Here 10 crystals that contain calcium are searched for a formation energy of -1.794 eV/atom, within 0.090 eV/atom, with one candidate at a time calculated by PBEsol in the unnamed plane-wave code.

Already known for each candidate is the mean atomic mass, given in the following table.

\begin{tabular}{lr}
\hline
candidate & mean atomic mass (u) \\
\hline
CaCdBiF (P4/nmm) & 95 \\
CaZrS3 (Pnma) & 45 \\
CaSO4 (Cmcm) & 23 \\
Ca3SnSe4 (Pmmm) & 69 \\
BaCa7Pb16 (Pm) & 156 \\
CaTiO3 (Amm2) & 27 \\
CaSbO3 (cubic perovskite) & 42 \\
CaSn3Se4 (Pm-3m) & 89 \\
Ca2ZrTiO6 (I4/m) & 32 \\
CaHgBr3 (R3c) & 96 \\
\hline
\end{tabular}

Earlier results for crystals that contain calcium show that those with a higher mean atomic mass mostly have a higher formation energy, which guides the choice among these candidates.

The first candidate is CaCdBiF, and its formation energy comes out as -1.610 eV/atom.

That is too high, so a crystal with a lower mean atomic mass comes next: CaSn3Se4, whose mean atomic mass is 89 u. It gives -0.852 eV/atom.

Here the rule of thumb fails: CaSn3Se4 moved the result away from the target, and the mean atomic mass is clearly not all that counts. The search proceeds. Since the result is too high, the next candidate has a lower mean atomic mass. This is CaSbO3, at 42 u, and it gives -1.852 eV/atom.

The crystal thus meets the target within the tolerance, and the search ended.